The question here is which share of Ga replaced by Al gives GaInO3 (P6_3/mmc) a lattice parameter c of 12.1262 Å, within 0.0020 Å. It is answered by a series of MACE-MPA-0+D3(BJ) calculations in MACE. Calculations are available only at the settings 0, 7.14, 12.5 and 25 %.

At 25 %, the first calculation yields 12.0777 Å. The result of the first run, made at an end of the range, is too low. Only settings on one side are left, and 7.14 % comes next, giving 12.1127 Å. A straight line through the last two runs reaches the target at about 0.3 %. The nearest available setting is 0 %, which gives 12.1262 Å. At 0 %, the value of 12.1262 Å lies within the tolerance, so 0 % is the answer. In total, three runs were needed.